Which of 13 crystals that contain selenium has an elastic constant C12 of 44.34 GPa, within 0.70 GPa? To find out, we run PBE+D3(BJ) calculations in the unnamed code, one candidate per run. We can write down the volume per atom for each candidate, since earlier calculations already give it:

```json
[
  {"candidate": "Ga3InSeS3 (P3m1)", "volume per atom (Å³)": 23.4},
  {"candidate": "GaSe (R3m)", "volume per atom (Å³)": 24.4},
  {"candidate": "ZrTeSe (P3m1)", "volume per atom (Å³)": 26.5},
  {"candidate": "BiPTe2Se (R3m)", "volume per atom (Å³)": 27.1},
  {"candidate": "ZrTiSe4 (P-3m1)", "volume per atom (Å³)": 22.4},
  {"candidate": "W2Mo2TeSe7 (P3m1)", "volume per atom (Å³)": 20.3},
  {"candidate": "HfSeS (P3m1)", "volume per atom (Å³)": 23.0},
  {"candidate": "Zr3PtSe8 (P-3m1)", "volume per atom (Å³)": 23.3},
  {"candidate": "Ga2TeSe (R3m)", "volume per atom (Å³)": 27.1},
  {"candidate": "Hf2TiSe6 (P-3m1)", "volume per atom (Å³)": 23.0},
  {"candidate": "AlSbTeSe2 (R3m)", "volume per atom (Å³)": 25.3},
  {"candidate": "W2TeSe3 (P-3m1)", "volume per atom (Å³)": 20.9},
  {"candidate": "WSeS (P-3m1)", "volume per atom (Å³)": 18.6}
]
```

Going by earlier results for crystals that contain selenium, those whose volume per atom is larger mostly have an elastic constant C12 that is lower. That steers the next pick.

We start with Ga2TeSe, whose elastic constant C12 comes out as 20.04 GPa.

The result lies below the target. The next candidate therefore has a smaller volume per atom, namely WSeS at 18.6 Å³, and gives 44.00 GPa.

This is the crystal that meets 44.34 GPa, and we stop.